Goal: a change in volume per atom of 1.676 %, within 0.300 %, among 11 point defects in crystals that contain sulfur. Candidates are calculated singly with rSCAN in GPAW 26.7.0.

Earlier calculations give the distance to the site's neighbours of each candidate:

| candidate | crystal structure | defect | mean distance to neighbours (Å) |
|---|---|---|---|
| LiGaS2 | R3m | 12.5% Br | 2.7094 |
| Li3NbS4 | P-43m | 16.7% Ga | 2.6970 |
| ZnS | P6_3mc | As-doped, cell of 32 atoms | 2.3964 |
| CdS | rock salt | 12.5% Lu | 2.7178 |
| Cd2SeS | P3m1 | 25% Ga | 2.5104 |
| TiSn3S8 | R-3m | 12.5% I | 3.0282 |
| Co3S4 | Fd-3m | 12.5% Te | 2.4621 |
| Zn2SeS | R3m | 25% Bi | 2.5845 |
| TaCu3S4 | P-43m | 25% Cl | 2.9021 |
| ZnCd2HgS4 | P3m1 | 25% As | 2.6160 |
| Mg2Zn3CdS6 | P3m1 | 16.7% P | 2.3993 |

Earlier results for point defects in crystals that contain sulfur show that those with a larger distance to the site's neighbours mostly have a larger change in volume per atom. This guides the choice of the next candidate.

We start with TiSn3S8 with 12.5% I and obtain 7.638 %. Too high, so we move to a smaller distance to the site's neighbours. For ZnCd2HgS4 with 25% As, with 2.6160 Å, the result is 1.470 %. The match is within the tolerance, so the search over crystals is complete.